Crystals of space group P4mm: search by volume per atom

Among 10 crystals of space group P4mm, a crystal is sought whose volume per atom is 13.00 Å³ ± 0.70 Å³. Candidates are calculated one by one with PBE in VASP 6.6.1. The mean atomic mass of each candidate is already known and is listed below.

\begin{tabular}{lr}
\hline
candidate & mean atomic mass (u) \\
\hline
B3C2Br & 22.73 \\
WS3 & 70.00 \\
CuAuS3 & 71.34 \\
ScBiTe3S & 111.47 \\
ScSiS3 & 33.84 \\
Be6N & 9.73 \\
InP2N3 & 36.46 \\
NiGe3O4 & 42.57 \\
Nb3ReTe & 118.51 \\
Ga2PdTe2 & 100.21 \\
\hline
\end{tabular}

Rule from earlier results, limited to crystals of space group P4mm: a higher mean atomic mass mostly goes with a larger volume per atom. This rule guides the choice.

The first candidate is CuAuS3, with a volume per atom of 21.56 Å³. Since the value lies above the target, InP2N3 is chosen for its lower mean atomic mass of 36.46 u. It yields 12.68 Å³. With this result the crystal matches the target of 13.00 Å³ within the tolerance, and the search stops.